This brief looks for the thickness of a film with (110) faces at which MnNiSb (half-Heusler) has a density of states near the Fermi level of 0.485 states/eV per atom, to within 0.009 states/eV per atom. The calculations use LDA and are run with SIESTA 5.4.2. For reference, the available settings are 4.1, 6.2, 8.2 and 10.3 Å, and no others.

The search starts at 10.3 Å, with a result of 0.381 states/eV per atom.

Since the first run already used the outermost setting and fell short, only one side of the range is left to try. With 6.2 Å, the value comes out at 0.484 states/eV per atom. The value is now close enough to 0.485 states/eV per atom, and the search ends after two runs.